Out of 8 crystals that contain titanium, we wanted the one whose effective electron mass is 0.941 mₑ, give or take 0.100 mₑ. Each candidate was calculated in turn with PBE, using GPAW. The structures were not relaxed with the same method. That step had been done with PBEsol beforehand.

The table below lists the band gap for each candidate, as known from earlier calculations.

```
candidate           band gap (eV)
SrTi2PbO6 (Fm-3m)            2.00
TiCO4 (P6_3mc)               3.57
Y2Ti4AgAuO12 (Pm)            1.45
Sr2TiPbO6 (P4mm)             0.89
TiSiO4 (Pmn2_1)              1.71
NaTi2BiO6 (P4/mmm)           2.03
TiSi3C4 (P3m1)               1.10
Ti2ZnCdO6 (R3)               3.13
```

Among crystals that contain titanium, a larger band gap has mostly gone with a larger effective electron mass in earlier results. I used that to guide the choice. The first candidate is Ti2ZnCdO6, and its effective electron mass comes out at 2.461 mₑ. That is too high, so the next candidate should have a smaller band gap: SrTi2PbO6, with a band gap of 2.00 eV. It gives 0.615 mₑ. The last two results, joined by a straight line, reach the target at a band gap near 2.20 eV. NaTi2BiO6 is the nearest remaining candidate, at 2.03 eV, and comes out at 0.699 mₑ. So the search ends here with no hit. It is worth seeing how that conclusion is reached. The results and the guiding rule together say the wanted crystal should have a band gap between 2.03 eV and 3.13 eV, and when I checked the candidates we had not run yet, none of them fell between those values. The closest result was NaTi2BiO6's, at 0.699 mₑ.